Which biaxial strain in the (0001) plane brings the volume per atom of Mg4Zn3O7 (R-3m) to 9.346 Å³, within 0.020 Å³? r2SCAN calculations in VASP 6.6.1 give the answer. We can run at -3, -2, -1 and 0 % only.

First run at -2 %: 9.196 Å³. Because stretching a crystal usually gives it more volume, a value that is too low points to -1 % as the next setting. It gives 9.334 Å³. The result is within tolerance, which ends the search after two runs.